### A search of crystals that contain germanium for a specified band gap

The task was to identify which of 9 crystals that contain germanium has a band gap of 1.887 eV within 0.070 eV. The band gap was computed successively for individual candidates with HSE06@PBE in GPAW. The structures entering these calculations had been optimized with PBEsol.

The following table gives the known mean atomic mass of each candidate.

```
candidate	mean atomic mass (u)
Hf2SiGe3N8 (Cm)	51.07
Zn4GeS6 (Cc)	47.86
HfW2GeO10 (Pmm2)	55.63
Si2Ge3Sn (Cc)	65.46
Ge3TeSeS (Cm)	76.09
Ge2TeSe (R-3m)	87.96
ZnGeP2 (I-42d)	49.99
CaMgGe (half-Heusler)	45.67
Cs3AuGe4 (Pmmn)	110.78
```

For crystals that contain germanium, earlier results indicate that the band gap is mostly smaller where the mean atomic mass is higher. The search made use of this relation.

1. The search started with Hf2SiGe3N8, whose band gap comes out as 2.350 eV.
2. As the result exceeds the target, we turned to a crystal with a higher mean atomic mass, namely Si2Ge3Sn (65.46 u), which yields 0.910 eV.
3. Linear estimation from the two most recent results points to a mean atomic mass of about 55.70 u. Among the remaining crystals, HfW2GeO10, with 55.63 u, is closest and gave 1.914 eV.

With the tolerance met, this crystal is identified as the one sought.